The task is to find, among 10 crystals that contain barium, a crystal with an elastic constant C44 of 12.5 GPa give or take 3.0 GPa. We work through the candidates one by one, using MACE-MPA-0 in MACE. For each candidate, the formation energy is already known from earlier calculations. The values are collected in the following table.

| candidate | formation energy (eV/atom) |
|---|---|
| BaTiO3 (R3m) | -3.232 |
| Ba2SrHf3O9 (P-3m1) | -3.524 |
| KBa2Ta3O9 (P-3m1) | -2.962 |
| BaZrAl4Au4 (P4mm) | -0.513 |
| BaSrNbO4 (I4mm) | -2.850 |
| BaSrHfSnO6 (P4/mmm) | -2.932 |
| BaNbO3 (cubic perovskite) | -2.914 |
| Ba2ScTaO6 (P4/mmm) | -3.275 |
| BaCaAl4Si2Pb2 (P3m1) | -0.157 |
| Ba2LaRuO6 (R-3) | -2.521 |

For crystals that contain barium, earlier results point to an opposite trend: a higher formation energy mostly means a lower elastic constant C44. That trend guides our choice.

The search opens with KBa2Ta3O9, whose calculated elastic constant C44 is 97.5 GPa. The result is above the target. We therefore move to a higher formation energy and try BaCaAl4Si2Pb2 (-0.157 eV/atom), which gives 12.5 GPa. This is the crystal we were looking for.